Question: at which biaxial strain in the (0001) plane does the minimum optical phonon frequency of LiAlO2 (R-3m) come to 289 cm⁻¹, within 1 cm⁻¹? I answer it with rigid-ion Morse calculations in LAMMPS. I can only run the calculation at -1, -0.5, 0, +0.5 and +1 %.

I begin with 0 % and get 298 cm⁻¹. Above the target. To find the direction, I add a run at -1 %. It gives 307 cm⁻¹. Drawing a straight line through the last two results, I expect the target at about +1.00 %. At +1 %, the nearest setting, the result is 289 cm⁻¹. This is close enough to 289 cm⁻¹. The search ends after three runs.